This entry records a search among 15 crystals that contain oxygen for a density of 9.92 g/cm³, within 0.20 g/cm³. I run rVV10 in the unnamed plane-wave code for one candidate at a time.

I already have the mean atomic mass for all candidates, as follows.

| candidate | mean atomic mass (u) |
|---|---|
| HfTi2GeO8 (Pmm2) | 39.6 |
| H3Se2C4NO (P-1) | 21.7 |
| BaSrZrSnO6 (F-43m) | 53.1 |
| HfTiO6 (Pm) | 40.3 |
| FeClO (P2/c) | 35.8 |
| MgIn2O4 (spinel) | 45.4 |
| Pb4SO3 (Pm) | 113.6 |
| ZnGeSn2O4 (Pm) | 54.9 |
| MgSn3O4 (Amm2) | 55.6 |
| Tl2O (R-3m) | 141.6 |
| H11C23S2O2F5 (P-1) | 11.1 |
| ZrO2 (R-3m) | 41.1 |
| TiTa3O8 (P2/m) | 59.9 |
| Mg5CdPb6O12 (I4mm) | 69.5 |
| ZnPbO2 (Pmma) | 76.1 |

In earlier results for crystals that contain oxygen, the mean atomic mass and the density mostly rise together, with a higher mean atomic mass usually meaning a higher density. This guides my choice. The first candidate is ZrO2, and its density comes out as 4.93 g/cm³. Too low, so I move to a higher mean atomic mass and pick Pb4SO3 (113.6 u). The result is 8.21 g/cm³. The result is too low. Next is Tl2O, whose mean atomic mass is higher at 141.6 u, and it gives 9.84 g/cm³. So this is the one, found after three runs.